Target: a pressure of 20 GPa for Fe (diamond), with a tolerance of 2 GPa. We vary the volume per atom and calculate each case with BLYP in VASP. The available runs are at 13.289, 13.893, 15.705, 16.309 and 16.913 Å³ only.

The first calculation is at 13.893 Å³, and it gives 12 GPa.

We are too low at the moment. We know that a smaller volume means a higher pressure. That points to 13.289 Å³, which gives 21 GPa.

That is inside the tolerance. No further runs are needed.